Using r2SCAN in the unnamed code, I searched for the biaxial strain in the (001) plane at which the volume per atom of Si6GeSnC4 (Cm) equals 13.780 Å³, within a tolerance of 0.010 Å³. The calculations can only be carried out at -0.5, 0, +0.5 and +1 %, so the answer is limited to these settings.

A first run at +1 % gave a value of 13.879 Å³. With the result too high, I relied on the fact that stretching a crystal usually gives it more volume. That points towards +0.5 %, which gave 13.784 Å³. As this is within the tolerance, no further runs were needed. The search took two runs in total.